For Fe2NiPt (Cmmm), we want the biaxial strain in the (010) plane at which its in-plane stress equals 6.046 GPa within 0.700 GPa. Runs with PBEsol in VASP settle this. The settings available for the runs were -3, -1.5, +1.5 and +3 %, and no others.

At -3 %, the first calculation gives -12.545 GPa. The value so far is too low. Since more stretching needs more tensile stress, the next setting should lie on the side that corrects this, so we try +1.5 %, which gives 4.729 GPa.

The last step went the right way but not far enough, so we go further, to +3 %. It gives 8.062 GPa. The search ends without a match. The target of 6.046 GPa falls between the results for the neighbouring settings +1.5 % and +3 %, but both miss it by more than the tolerance. Of the two, +1.5 % comes closest with 4.729 GPa, and a straight line between them meets the target at about +2.1 %.